Among 9 films that contain lanthanum, I looked for one with a surface energy of 0.901 J/m² within 0.020 J/m², calculating the surface energy with LDA in VASP for one candidate at a time.

The following table gives the previously calculated mean nearest-neighbour distance for each candidate.

\begin{tabular}{lrrr}
\hline
candidate & crystal structure & film & mean nearest-neighbour distance (Å) \\
\hline
LaMgSi(110) & I4\_1md & 7.7 Å & 2.70 \\
LaLuN2(110) & P4/mmm & 7.5 Å & 2.35 \\
LaGa3Pd(100) & I-4m2 & 8.5 Å & 2.58 \\
La2AlGaO6(11-20) & R-3 & 8.1 Å & 1.96 \\
LaNiBN(100) & P4/nmm & 7.4 Å & 1.83 \\
LaYSc2O6(010) & Cm & 5.1 Å & 2.02 \\
La2O3(0001) & P-3m1 & 5.9 Å & 2.39 \\
LaPd2Sb2(100) & P4/nmm & 9.2 Å & 2.69 \\
LaAuSb2(100) & P4/nmm & 4.4 Å & 2.82 \\
\hline
\end{tabular}

I chose candidates using a trend seen in earlier results for films that contain lanthanum: those with a larger mean nearest-neighbour distance mostly have a lower surface energy.

1. I started the search with LaPd2Sb2(100), whose surface energy came out as 0.959 J/m².
2. That is too high. Moving to a larger mean nearest-neighbour distance, I calculated LaMgSi(110), whose mean nearest-neighbour distance is 2.70 Å, and found 1.090 J/m².
3. The result for LaMgSi(110) moved away from the target, contrary to the rule of thumb, so the mean nearest-neighbour distance is evidently not all that matters. I continued the search nonetheless. With the result too high, I selected LaAuSb2(100), which has a larger mean nearest-neighbour distance of 2.82 Å. It yielded 0.911 J/m².

This matches the target of 0.901 J/m² within the tolerance, so the search ended here after three runs.